At what share of Se replaced by Te does ZrSeS (single layer) reach a lattice parameter b of 6.494 Å, within 0.007 Å? I worked it out with PET-OMat-S calculations in UPET. Keep in mind that I can only compute at 0, 25, 50 and 75 %.

I started at 50 % and got 6.535 Å. That is too high, and one run doesn't tell me which way to go, so I made a second run at 0 %. It gives 6.470 Å.

A linear estimate from the last two runs gives roughly 18 %, so the next run was at 25 %, the closest I can do, with 6.507 Å. So the search ends without a match. The neighbours 0 % and 25 % straddle 6.494 Å, and neither is close enough. I would report 25 %, which gave 6.507 Å, and note that a linear estimate places the target near 16 %.